Among 14 crystals that contain germanium, one with a minimum direct gap of 3.43 eV, within 0.10 eV, is sought. Candidates are calculated one at a time with PBE in CP2K 2026.2. Geometries come from a prior relaxation with r2SCAN. The table gives the mean atomic mass, already known, for every candidate.

\begin{tabular}{lrr}
\hline
candidate & structure & mean atomic mass (u) \\
\hline
Zn2GeSnO6 & C2/m & 42 \\
Ge2SnTe2Se & P3m1 & 100 \\
GeSnO4 & I4\_1/a & 43 \\
Si3GeO8 & C2/m & 24 \\
Mg2GeSnO6 & R3 & 34 \\
Mg2HfGeO6 & R3 & 40 \\
ZrHfGe2O8 & C222 & 45 \\
MgCdGePbO6 & R3 & 51 \\
Hf2SiGeO8 & Imm2 & 49 \\
HfTiGe2O6 & Fm-3m & 47 \\
Hf3GeO8 & P-4m2 & 61 \\
ZrHfGe2O8 & P2 & 45 \\
Ge6Sn2TeSe7 & Pm & 85 \\
Hf4SiGeSn2O16 & P-4m2 & 55 \\
\hline
\end{tabular}

The choice is guided by earlier results for crystals that contain germanium: where the mean atomic mass is higher, the minimum direct gap is mostly smaller. Si3GeO8 comes first and gives 3.99 eV. This is too high, so a crystal with a higher mean atomic mass comes next: Mg2GeSnO6, with 34 u. It gives 3.41 eV. This crystal meets the target 3.43 eV within the tolerance and ends the search after two runs.